To find a crystal among 11 crystals that contain palladium whose volume per atom equals 18.6 Å³ within 0.5 Å³, we calculated the volume per atom candidate by candidate using PBE in VASP. The mean atomic mass of each candidate is already known and is listed in the following table.

```
candidate     structure  mean atomic mass (u)
Pd2Rh              C2/m                   105
PdPtPbSb           P3m1                   158
MnFe2Ni8Pd         P4mm                    62
Tb9V3PdRe            Pm                   134
NiAg2Pd            Pmmm                    95
Rb3KPd6Te8           C2                   109
La3Zn4Ni2Pd2       Immm                    92
MnPdPt2            P4mm                   138
Al2CoPd4           Pnma                    77
PdP2               C2/c                    56
Ni3PdSi2          P-3m1                    56
```

Among crystals that contain palladium, earlier results indicate that a higher mean atomic mass is mostly accompanied by a larger volume per atom. This relation was used to select the next candidate.

We began with Ni3PdSi2, for which the calculation yields 11.9 Å³. As the value lies below the target, the search continued with La3Zn4Ni2Pd2, which has a higher mean atomic mass of 92 u and gives 20.0 Å³. The value exceeds the target, and we therefore selected Al2CoPd4, whose mean atomic mass of 77 u is lower. Its calculation gives 14.3 Å³. The search does not yield a crystal with the desired properties. On the basis of the results already in hand and the rule that directed the choice of candidates, such a crystal would have a mean atomic mass from 77 u to 92 u, but none of the untried candidates lies in this range. The nearest approach to it came from La3Zn4Ni2Pd2, with 20.0 Å³.